Films with (11-20) faces screened for a wanted surface energy

Which of 13 films with (11-20) faces has a surface energy of 3.081 J/m², within 0.100 J/m²? We calculated the surface energy with PBE in VASP 6.6.1, one candidate at a time. Earlier calculations provide the mean nearest-neighbour distance for all candidates. The table lists them.

```
candidate,crystal structure,film,mean nearest-neighbour distance (Å)
InBP2(11-20),R3m,3.7 Å,2.05
Zn5Se4S(11-20),R3m,4.0 Å,2.36
Mo2N(11-20),R-3m,5.8 Å,2.01
MgCd2Te3(11-20),P3m1,4.7 Å,2.77
MgZn2CdO4(11-20),P3m1,8.4 Å,1.98
HgSnPN(11-20),P3m1,3.9 Å,2.13
In2SbAs(11-20),R3m,6.8 Å,2.72
InGaZnO4(11-20),R3m,5.0 Å,1.96
PtAs2(11-20),CdI2 type,7.2 Å,2.47
MgZrO3(11-20),R3c,10.7 Å,2.02
VB2(11-20),P6/mmm,9.0 Å,1.90
InAuTeSe(11-20),R3m,9.1 Å,2.62
In5As2P2N(11-20),R3m,8.3 Å,2.45
```

Among films with (11-20) faces, a larger mean nearest-neighbour distance mostly goes with a lower surface energy, according to earlier results. This trend guided the search.

We began with In5As2P2N(11-20), which gives 0.361 J/m².

The value is too low. The next candidate, VB2(11-20), has a smaller mean nearest-neighbour distance of 1.90 Å and gives 3.139 J/m².

This is the crystal that was sought.